### Finding the strain along [010] under uniaxial stress that gives La2Al6AgAu (P4mm) a set density

At which strain along [010] under uniaxial stress does the density of La2Al6AgAu (P4mm) come to 6.007 g/cm³, within 0.006 g/cm³? We find out with PBEsol in VASP. We restrict the search to the settings we can compute, which are -2, -1, 0, +1 and +2 %.

We begin with +2 %. This gives 5.966 g/cm³. Our current result is too low. Because stretching a crystal usually lowers its density, we choose 0 % next. That run gives 6.024 g/cm³. A straight line through the last two runs reaches the target at about +0.6 %. The nearest available setting is +1 %. It gives 5.995 g/cm³. No setting meets the target of 6.007 g/cm³. The settings 0 % and +1 % are neighbours, and the target lies between their results. Neither result falls within the tolerance. The closest is +1 %, with 5.995 g/cm³. A straight line between the two results reaches 6.007 g/cm³ at about +0.6 %.